# Screening crystals of space group P-6m2 for a given density

My goal was to find, among 11 crystals of space group P-6m2, one whose density comes to 6.474 g/cm³ within 0.200 g/cm³. I ran LDA calculations in SIESTA 5.4.2 for one candidate at a time. Here are the candidates with their mean atomic mass, which I had beforehand:

| candidate | mean atomic mass (u) |
|---|---|
| Ga4PN3 | 43.99 |
| InBC | 45.88 |
| ZnGeN2 | 41.51 |
| Mo2Te3Se | 108.95 |
| MoSnS4 | 57.15 |
| LiBiO2 | 61.98 |
| WMoBi2I2 | 158.59 |
| TaAsI | 127.59 |
| TiTaSi2 | 71.25 |
| MoTeSe | 100.84 |
| TaWS4 | 82.17 |

From what we already know about crystals of space group P-6m2, a higher density usually comes with a higher mean atomic mass. That guided the next pick.

First up was Ga4PN3, at 4.363 g/cm³.

As the last result was too low, the search moved to a higher mean atomic mass and took TaWS4 (82.17 u), giving 7.760 g/cm³.

A linear estimate from the two latest results gives a mean atomic mass near 67.72 u. I picked TiTaSi2, whose mean atomic mass of 71.25 u is closest, and found 7.981 g/cm³.

The result for TiTaSi2 moved away from the target, against the rule of thumb, so the mean atomic mass clearly isn't all that counts. I carried on with the search. Since the value is too high, I pick InBC, whose mean atomic mass is lower at 45.88 u. Result: 6.495 g/cm³.

So this is the crystal I was looking for, and I stopped after four runs.